Which of 11 films that contain arsenic has an electron affinity of 4.246 eV, within 0.030 eV? The electron affinity is calculated with LDA in GPAW 26.7.0, one candidate at a time. Prior to these calculations, all structures were relaxed using PBEsol.

For each candidate, the band gap from earlier calculations is given in the table below.

\begin{tabular}{lrrr}
\hline
candidate & crystal structure & film & band gap (eV) \\
\hline
Ga4SbAsN2(11-20) & – & 7 Å, Sb at the surface & 0.5 \\
AlIn4As2P3(010) & Cm & 8.3 Å & 1.2 \\
AlAs(10-10) & – & 14 Å, As at the surface & 1.4 \\
CaLiGaAs2(11-20) & P3m1 & 4.2 Å & 1.3 \\
Ga3SbAsP(11-20) & P3m1 & 8.1 Å & 0.8 \\
Al2SbAs(11-20) & P3m1 & 8.4 Å & 1.3 \\
AlGaAsN(11-20) & P3m1 & 7.1 Å & 0.5 \\
GaInAsN(11-20) & – & 7 Å, As at the surface & 0.2 \\
Al3AsP2(11-20) & P3m1 & 5.9 Å & 0.3 \\
Al4As3N(10-10) & – & 14 Å, N at the surface & 0.8 \\
In2SbAs(11-20) & R3m & 6.7 Å & 0.2 \\
\hline
\end{tabular}

The choice is guided by earlier results for films that contain arsenic, in which the electron affinity is mostly smaller where the band gap is larger. A first calculation is made for Al3AsP2(11-20), giving 5.367 eV. The value exceeds the target. Next, Al2SbAs(11-20) is chosen for its larger band gap (1.3 eV), and 4.085 eV is obtained. A straight line through the last two results puts the target at a band gap of about 1.2 eV. Of the remaining candidates, AlIn4As2P3(010) comes nearest (1.2 eV) and gives 4.111 eV. As the value lies below the target, Ga3SbAsP(11-20) is selected, having a smaller band gap of 0.8 eV. It gives 4.266 eV. The target, 4.246 eV, is met by this crystal, which is therefore the one sought.